**Which of the crystals of space group P2/m that contain sulfur has the required effective hole mass?**

Here we search 15 crystals of space group P2/m that contain sulfur for an effective hole mass of 0.70 mₑ, allowing 0.02 mₑ either way. Every calculation is a PBE+D3(BJ) run in GPAW, made for one candidate before moving on.

Earlier calculations have provided the band gap for every candidate. These are collected in the following table.

| candidate | band gap (eV) |
|---|---|
| GeSn3S8 | 0.892 |
| HfPtS4 | 0.644 |
| ZrPtS4 | 0.565 |
| ZrHfSe2S2 | 0.298 |
| Hf3PtS8 | 0.878 |
| ZrPtSe2S2 | 0.348 |
| ZrHfS4 | 0.709 |
| Mo2SeS3 | 0.671 |
| W2Se3S | 0.806 |
| W2SeS3 | 0.799 |
| Sn2Se3S | 0.541 |
| Ga4TeSe2S | 0.766 |
| Hf3SnS8 | 0.444 |
| ZrSn3S8 | 0.459 |
| GeSnS4 | 0.825 |

For crystals of space group P2/m that contain sulfur, earlier results indicate that the effective hole mass is mostly larger where the band gap is larger. We let this steer the search. The first candidate is ZrHfSe2S2, whose effective hole mass comes out at 0.47 mₑ. That is too low, so we turn to a crystal with a larger band gap: Sn2Se3S, whose band gap is 0.541 eV. It gives 0.67 mₑ. Drawing a straight line through the two most recent results, we expect the target near a band gap of 0.577 eV. The closest remaining candidate is ZrPtS4, at 0.565 eV, which yields 0.53 mₑ. With ZrPtS4 the value has moved the wrong way, which shows that the band gap is not the only factor. We carry on with the search. To bring the value up, we move to ZrHfS4, whose band gap of 0.709 eV is larger. Its result is 0.64 mₑ. A linear estimate from the last two results points to a band gap of roughly 0.788 eV. Among those not yet tried, W2SeS3 lies nearest with 0.799 eV, and we obtain 0.69 mₑ. So this is the crystal we were seeking, and no further candidates need be examined.